This entry records a search among 8 crystals of space group P4/nmm that contain chlorine for one with a band gap of 2.13 eV, within 0.10 eV. Candidates are calculated one after another with LDA, using GPAW. All structures used here had previously been relaxed with PBEsol.

The table below gives the known mean atomic mass of every candidate.

| candidate | mean atomic mass (u) |
|---|---|
| BaMgAsCl | 68 |
| CsRbSCl6 | 51 |
| CsKAgSbCl6 | 61 |
| CsKTlAgCl6 | 70 |
| BaMgBiCl | 102 |
| BaMgPCl | 57 |
| SrClF | 47 |
| CsKScAgCl6 | 54 |

In earlier results for crystals of space group P4/nmm that contain chlorine, those with a higher mean atomic mass have mostly had a smaller band gap. This trend, which holds for crystals of space group P4/nmm that contain chlorine, is used to guide the choice.

The first calculation, for BaMgBiCl, gives a band gap of 0.00 eV. Too low, so CsKTlAgCl6 is chosen next for its lower mean atomic mass of 70 u. Its result is 0.00 eV. Since this lies below the target, the next candidate is CsRbSCl6, with a lower mean atomic mass of 51 u. It gives 2.15 eV. This is the crystal being sought, so the search ends here.